Which biaxial strain in the (0001) plane gives MgGeN2 (R3m) a mean nearest-neighbour distance of 1.8845 Å within 0.0020 Å? Runs with PBEsol in VASP answer this. Calculations can be run at -2.4, -1.2, 0, +1.2 and +2.4 % and at no other settings.

Run 1 at 0 %: 1.8758 Å. The result is too low, and stretching a crystal usually moves its atoms apart. The search therefore continues with +1.2 %, giving 1.8852 Å. The search is complete after two runs, as this result lies within tolerance.